Which biaxial strain in the (001) plane brings the mean nearest-neighbour distance of Zn5TeS4 (I-4m2) to 2.4029 Å within 0.0005 Å? Stillinger-Weber runs in LAMMPS decide it. Runs are possible only at 0, +0.5, +1 and +1.5 %.

First run at 0 %: 2.3929 Å. The result so far is too low, and stretching a crystal usually moves its atoms apart. +1 % is therefore next and gives 2.3995 Å. The last two points, joined by a straight line, give about +1.52 %. Closest available is +1.5 %, giving 2.4030 Å. This lies within tolerance. No further runs are needed.